At what strain along [100] under uniaxial stress does the density of CdZnS2 (P-4m2) reach 4.578 g/cm³, within 0.006 g/cm³? To be settled by Stillinger-Weber calculations in LAMMPS. Calculations are limited to the settings -4.5, -3, -1.5 and 0 %.

First run at 0 %: 4.533 g/cm³.
As the value is too low and stretching a crystal usually lowers its density, the search moves to −3 %. This gives 4.596 g/cm³.
Drawing a straight line through the last two points puts the target near −2.1 %. The closest setting on offer is −1.5 %. Result: 4.564 g/cm³.
Result: no setting found. −3 % and −1.5 % bracket the target of 4.578 g/cm³ but both miss it by more than the tolerance, and no setting lies between them. Best is −1.5 % (4.564 g/cm³). Linear estimate for the target: about −2.2 %.